Calculations with PBEsol in VASP are used to identify which of 12 crystals of 5 elements has an elastic constant C11 of 309.07 GPa, within 10.00 GPa. The candidates are treated one at a time.

Values of the formation energy, known from earlier calculations, are tabulated below for all candidates.

| candidate | structure | formation energy (eV/atom) |
|---|---|---|
| Zn2CdHgSe2S2 | P3m1 | −0.5372 |
| BaSrCu2S2F2 | P4mm | −2.1168 |
| Zn3CdSiSnO8 | R3m | −1.6541 |
| ScAlGaBiO6 | R3 | −2.4401 |
| LuYScAlO6 | R3 | −3.4263 |
| RbAg3IBrCl2 | P4/mmm | −0.6016 |
| Na2InH4ClO4 | P4/nmm | −1.3950 |
| K2BaMgP2O8 | P-3m1 | −2.6809 |
| RbSrCO3F | P-6m2 | −2.4928 |
| LaTaSiGeO8 | I-4m2 | −2.6581 |
| ZrHfSiGeO8 | I-4m2 | −2.9584 |
| Nb2V2Si4As3P | I4mm | −0.6070 |

For crystals of 5 elements, earlier results indicate that the elastic constant C11 is mostly lower where the formation energy is higher. The choice of the next candidate follows this.

1. The first candidate is K2BaMgP2O8, whose elastic constant C11 comes out as 167.94 GPa.
2. With the value too low, LuYScAlO6 is chosen next for its lower formation energy of −3.4263 eV/atom. Its result is 318.31 GPa.

Having reached the target after two runs, the search ends with this crystal.